# Among crystals that contain lead: which crystal has the effective hole mass we need

Our candidates are 9 crystals that contain lead. The goal is an effective hole mass of 0.7 mₑ, within 0.1 mₑ. Each calculation uses PBE in SIESTA and covers one crystal. The table below lists the minimum direct gap for every candidate, taken from earlier calculations.

```
candidate     structure  minimum direct gap (eV)
Cs2Pb2Br3Cl3      P-4m2                    1.974
TaAlPb2O6        P4/mmm                    1.534
Cs2SnPbCl6       P4/mmm                    1.306
Ti2Pb3O7         I4/mmm                    1.884
PbSe2O5          P2_1/c                    2.446
SnPb6Te6Se          R3m                    0.691
NbAlPb2O6          Pmm2                    1.830
Ca2Hf3PbO9       P4/mmm                    2.941
Si4GePbN8           R3m                    0.947
```

We can lean on earlier results for crystals that contain lead. In those, crystals with a larger minimum direct gap mostly had a larger effective hole mass. The choice follows this trend. Our first calculation is for Cs2Pb2Br3Cl3. It gives 0.2 mₑ. The result is too low. We move to a larger minimum direct gap and take Ca2Hf3PbO9 (2.941 eV). It gives 1.7 mₑ. A straight line through the last two results puts the target at a minimum direct gap of about 2.296 eV. Of the crystals left, PbSe2O5 comes nearest, at 2.446 eV. It gives 1.5 mₑ. After three runs, the search stops here without a match. The results so far, read together with the rule that guided the search, put the wanted minimum direct gap between 1.974 eV and 2.446 eV. None of the untried candidates falls in that range. The closest result was for Cs2Pb2Br3Cl3, at 0.2 mₑ.